## Minimum direct gap of H4C9N2O (C2/m) as a function of strain along [100] under uniaxial stress

The aim is to find the strain along [100] under uniaxial stress at which the minimum direct gap of H4C9N2O (C2/m) reaches 3.67 eV, within 0.01 eV. This is determined with DD-PBE0 calculations in the unnamed code. The crystal structures had been relaxed with r2SCAN+D3(BJ) before these calculations. Runs are available at -2, -1, 0, +1 and +2 % and at no intermediate or further settings.

A first run at 0 % results in 3.70 eV.

The result is too high. A second run at +1 % is needed to see the direction of the change and gives 3.73 eV.

Drawing a straight line through the last two points puts the target near -1.0 %. The run at -1 %, the nearest available setting, gives 3.67 eV.

This is sufficiently close to the target of 3.67 eV, so the search ends after three runs.